My aim was to find a crystal among 11 crystals of space group I4/mcm with a formation energy of −1.56 eV/atom, allowing a deviation of 0.10 eV/atom. Each candidate was calculated separately with SevenNet-l3i5 in SevenNet. From earlier calculations, I already knew the mean nearest-neighbour distance of each candidate. These values are listed here:

```
candidate  mean nearest-neighbour distance (Å)
Al5Ir                                   2.5834
ScAlO3                                  1.9245
Al5Ni                                   2.5265
ScGaO3                                  1.9824
Hf2Ni                                   2.6899
RbO3                                    1.7905
LuAlO3                                  1.9553
TiRu2                                   2.5594
In2Ni                                   2.7252
Mo5SiB2                                 2.2943
ScInO3                                  2.1222
```

Earlier results for crystals of space group I4/mcm show that those with a larger mean nearest-neighbour distance mostly have a higher formation energy. I used this to guide my choice.

My first calculation was for Al5Ni, with a result of −0.28 eV/atom.

Since the result was above the target, I moved to a smaller mean nearest-neighbour distance and tried ScInO3 (2.1222 Å), which gave −1.96 eV/atom.

I drew a straight line through my last two results, which reaches the target at a mean nearest-neighbour distance of roughly 2.2185 Å. I therefore chose Mo5SiB2, whose mean nearest-neighbour distance is 2.2943 Å, and got −0.44 eV/atom.

In the end, the search gave no crystal in the range I needed. My results and the search rule placed the wanted mean nearest-neighbour distance between 2.1222 Å and 2.2943 Å, and none of the candidates still open to me has a value there. The nearest result I obtained belongs to ScInO3, with −1.96 eV/atom.